### Search among crystals that contain hafnium for a target minimum direct gap

Objective: a minimum direct gap of 1.54 eV ± 0.10 eV among 13 crystals that contain hafnium. Method: LDA in SIESTA, one candidate per run.

Earlier calculations give the following values of mean nearest-neighbour distance for the candidates.

| candidate | structure | mean nearest-neighbour distance (Å) |
|---|---|---|
| HfO2 | P2_1/c | 2.05 |
| HfTi3O8 | C2/m | 1.94 |
| ZrHfPb2O6 | P4/mmm | 2.21 |
| Zr3HfO8 | P-42m | 2.06 |
| HfSnO4 | F-43m | 1.91 |
| HfSnSe2S2 | P3m1 | 2.59 |
| HfAg4Se2S2 | P-42_1m | 2.48 |
| HfGeO4 | I4_1/a | 1.84 |
| Li8HfO6 | R-3 | 1.91 |
| ZrHfGe2O8 | I-4 | 1.84 |
| Zr3HfSe8 | P-43m | 2.64 |
| HfSe2 | Pca2_1 | 2.61 |
| Sr2ZrHfO6 | I4/m | 2.15 |

Among crystals that contain hafnium, a larger mean nearest-neighbour distance has mostly gone with a smaller minimum direct gap in earlier results, and the search uses this to choose the next candidate.

The search begins with ZrHfGe2O8, for which the result is 4.01 eV. The result is too high. ZrHfPb2O6, with a larger mean nearest-neighbour distance (2.21 Å), follows and gives 2.38 eV. Linear estimate from the last two points: mean nearest-neighbour distance about 2.40 Å. The closest remaining candidate is HfAg4Se2S2, at 2.48 Å, which yields 1.52 eV. This is the crystal that was looked for, and the search ends.